Which biaxial strain in the (001) plane gives TaNbMo2P4 (Amm2) a mean nearest-neighbour distance of 2.501 Å within 0.002 Å? Calculations with r2SCAN in VASP answer this. Runs are restricted to -1.5, 0, +1.5 and +3 %, with no intermediate settings possible.

Starting from 0 % gives 2.476 Å.

The search moves to +1.5 %, because the value is too low and stretching a crystal usually moves its atoms apart. The result there is 2.494 Å.

The direction is right, so the search continues further, to +3 %, and obtains 2.506 Å.

The search ends without a match. The results at +1.5 % and +3 %, which are neighbours among the available settings, bracket 2.501 Å, yet both fall outside the tolerance. +3 % comes closest, at 2.506 Å. Linear interpolation puts the target near +2.4 %.

Below is a list of all runs, from first to last.

```
strain (%)  mean nearest-neighbour distance (Å)
0                                         2.476
1.5                                       2.494
3                                         2.506
```